We want to find the strain along a shortest lattice vector under uniaxial stress that brings the film height of VWTe2Se2 (single layer) to 3.88 Å, with a tolerance of 0.01 Å, using PBEsol calculations in Quantum ESPRESSO. In this exercise the calculations can be carried out only at the settings 0, +1.5, +3 and +6 %, so the answer must be chosen from among these values.

The first run, at 0 %, gives 3.93 Å.

With the first setting taken from one end of the range, the value it gives is too high, and so the search can only continue in one direction. Moving on to +3 %, we obtain 3.88 Å.

This is within the tolerance of the target, so the search ends here.